The search covers 12 crystals of space group P6/mmm. The goal is a mean nearest-neighbour distance within 0.020 Å of 2.701 Å, computed with PBEsol in SIESTA for one candidate after another. Known values of mean atomic mass for all candidates:

```
candidate  mean atomic mass (u)
BaAu2                       177
BaSb2                       127
LiCu5                        54
Ta                          181
InNi                         87
CaPt5                       169
BaC2                         54
CaNi5                        56
CaPd5                        95
NiSn                         89
ZrTi2                        62
LaGa3Pd2                     93
```

Among crystals of space group P6/mmm, a higher mean atomic mass has mostly gone with a larger mean nearest-neighbour distance in earlier results, and the search uses this.

For BaC2, the first candidate, the calculated mean nearest-neighbour distance is 2.131 Å. This is too low, so the next candidate has a higher mean atomic mass: CaPt5, at 169 u. It gives 2.730 Å. The last result is above the target, so BaSb2 follows, whose mean atomic mass of 127 u is lower. It yields 3.238 Å. The result for BaSb2 moved away from the target, against the rule of thumb, so the mean atomic mass is not all that counts. The search continues. Since the value exceeds the target, we pick CaNi5, with a lower mean atomic mass of 56 u. Its result is 2.456 Å. The last two results, joined by a straight line, point to a mean atomic mass of roughly 78 u. Among those left, InNi is closest at 87 u, and its result is 2.617 Å. A straight line through the two latest results reaches the target at a mean atomic mass near 103 u. CaPd5 has the closest mean atomic mass of the remaining crystals, 95 u, and yields 2.704 Å. This meets the target: CaPd5 gives 2.704 Å, found after six runs.